# Selecting from crystals that contain tellurium by formation energy

Among 10 crystals that contain tellurium, we seek one whose formation energy is -1.516 eV/atom, to within 0.050 eV/atom. Runs in the unnamed plane-wave code with PBEsol give the formation energy candidate by candidate. The following list shows the mean atomic mass, known for all candidates.

| candidate | structure | mean atomic mass (u) |
|---|---|---|
| Na2Ag8Te3Se3 | Pmm2 | 95.54 |
| SrTe2O6 | Cmcm | 48.76 |
| Mg3Zn2CdTe6 | P31m | 90.14 |
| Cd2PbTe2Se | Cm | 127.70 |
| LaAgTeO | P3m1 | 97.59 |
| Al2CuAgTe4 | I-42m | 91.97 |
| PtTeSe | Cm | 133.88 |
| Li2Al3AgTe6 | P31m | 80.69 |
| Hg2TeS | P4/mmm | 140.21 |
| MgZn4Te5 | I-4m2 | 92.38 |

Among crystals that contain tellurium, earlier results show that a higher mean atomic mass mostly goes with a higher formation energy. This guides the choice.

We start with Al2CuAgTe4. Its formation energy comes out as -0.275 eV/atom.

That is too high, so the next candidate has a lower mean atomic mass: SrTe2O6, at 48.76 u. It gives -1.546 eV/atom.

The value falls within the tolerance, which makes this the crystal the search looks for.